**Shear strain between [100] and [010] needed for a chosen mean nearest-neighbour distance in GaAlSb2 (Cm)**

At which shear strain between [100] and [010] does the mean nearest-neighbour distance of GaAlSb2 (Cm) reach 2.685 Å, within 0.001 Å? Calculations with PBE in GPAW are used to find out. Runs can be done only at 0, +2.25, +4.5 and +6.75 %, and at no other settings.

First up is 0 %, giving 2.689 Å.

Run one used an extreme setting, and its value was too high. That leaves settings on one side only, and +4.5 % comes next, giving 2.681 Å.

Using a straight line through the two latest runs, the estimate is about +2.2 %. The nearest setting available is +2.25 %. Result: 2.685 Å.

This is close enough to 2.685 Å, and the search ends.